At which biaxial strain in the (0001) plane does the minimum direct gap of SiC (wurtzite) reach 5.601 eV, within 0.020 eV? Calculations with PBE0@PBE in GPAW 26.7.0 answer this. Before these calculations, PBEsol relaxes the crystal structures. Only the settings 0, +1, +2 and +3 % are available for calculation.

We start at +2 % and obtain 5.443 eV. Too low. To find the direction, we add a run at +1 % and obtain 5.591 eV. That is within the tolerance, so the search stops here.